Which pressure gives Si3N4 (I-43d) an electronic permittivity of 4.604, within 0.006? Runs with PBE in VASP settle it. The available settings are 0, 5, 10, 15 and 20 GPa, and no others.

The run at 0 GPa comes first and returns 4.692.

Since the first run, at an extreme setting, came out too high, the search can only move in one direction. 5 GPa is next and yields 4.656.

The linear estimate from the last two runs is about 12.2 GPa, so the next run is at 10 GPa, the closest available setting: 4.626.

A linear estimate based on the last two runs gives about 13.7 GPa. The closest setting available is 15 GPa, with 4.601.

That meets the target 4.604 within the tolerance. Search complete after four runs.